**Matching a wanted electron affinity within a set of films that contain oxygen**

Calculations with r2SCAN in GPAW were made one candidate at a time to find which of 10 films that contain oxygen had an electron affinity of 2.822 eV, with a tolerance of 0.100 eV.

Previous calculations supplied the band gap of all candidates, which are set out in the following table.

| candidate | crystal structure | film | band gap (eV) |
|---|---|---|---|
| ZrO2(010) | P2_1/c | 10.4 Å | 2.474 |
| SnO2(0001) | P3_221 | 6.3 Å | 1.903 |
| BiVO4(110) | I4_1/amd | 10.3 Å | 2.778 |
| SnSiO4(010) | Cmmm | 6.4 Å | 2.364 |
| ScNbO4(001) | P2/c | 7.6 Å | 3.189 |
| HfSiO4(010) | Cmmm | 6.6 Å | 2.746 |
| Na3BiO4(100) | I-42m | 13.1 Å | 1.218 |
| Zn2SnO4(010) | Pbam | 14.6 Å | 1.962 |
| LuVO4(001) | I4_1/a | 5.5 Å | 3.355 |
| LuPO4(110) | I4_1/amd | 4.8 Å | 4.939 |

In choosing among the candidates, use was made of earlier results for films that contain oxygen: those with a larger band gap had mostly shown a smaller electron affinity.

The first crystal calculated was SnO2(0001). Its electron affinity came out at 6.134 eV.

Since the result was too high, the search moved to LuPO4(110), a crystal with a larger band gap of 4.939 eV. Its value was 2.848 eV.

It was thus the crystal that had been looked for, with a result matching the target of 2.822 eV.